The question addressed here was at which biaxial strain in the (111) plane the mean nearest-neighbour distance of CuPd (CsCl type) would equal 2.537 Å to within 0.002 Å. It was answered with SCAN calculations in VASP. The grid of settings comprised -1.5, -1, -0.5 and 0 % only.

Starting at 0 %, we obtained 2.568 Å. The result was too high. It is known that stretching a crystal usually moves its atoms apart. The search therefore moved to -1 %, and this run gave 2.547 Å. From the last two points, a linear estimate put the target at roughly -1.48 %. The closest setting, -1.5 %, was used next and gave 2.538 Å. This agreed with the target of 2.537 Å within the tolerance, and no more runs were needed after three runs.